Among 13 crystals that contain hafnium, which one has an effective electron mass of 0.477 mₑ, within 0.040 mₑ? PBE calculations in GPAW 26.7.0 are run for one candidate at a time. Before these calculations, all structures had been relaxed with PBEsol.

From earlier calculations, the candidates have the following values of minimum direct gap.

```
candidate             minimum direct gap (eV)
BaHf2SnO6 (Pmm2)                         3.25
HfSi3C4 (P3m1)                           0.95
HfSi5N8 (Pm)                             3.09
ZrHfSi2O8 (I-4)                          4.56
HfSi2GeO8 (Pm)                           1.98
HfAg4Se2S2 (P-42_1m)                     1.30
ZrHfPb2O6 (P4mm)                         2.49
ZrHfGe2O8 (I-4)                          4.21
BaHf2PbO6 (Pmm2)                         3.75
HfSi4C5 (I-4)                            1.97
Hf3SnO8 (Immm)                           2.60
HfGeSn2O8 (Pm)                           2.21
BaCaHf2O6 (I-42m)                        4.19
```

In earlier data on crystals that contain hafnium, candidates whose minimum direct gap is larger mostly also have an effective electron mass that is larger. The next pick relies on this.

ZrHfPb2O6 is calculated first. It gives 0.320 mₑ. Too low, so the search moves to a larger minimum direct gap. Hf3SnO8 has 2.60 eV and gives 0.494 mₑ. This is the one that was looked for, with the target of 0.477 mₑ met.